The question here is the biaxial strain in the (001) plane at which TiCoSb (half-Heusler) attains a volume per atom of 16.772 Å³, within 0.030 Å³, and it is answered by calculations with PBEsol in VASP. Runs could be performed at 0, +0.8, +1.6 and +2.4 % and at no other settings.

The search begins at +2.4 %, which gives 16.957 Å³.

The value so far was too high. Since stretching a crystal usually gives it more volume, the next run moved to +1.6 %, which gave 16.770 Å³. This meets the target: at +1.6 % the value is 16.770 Å³, after two runs in all.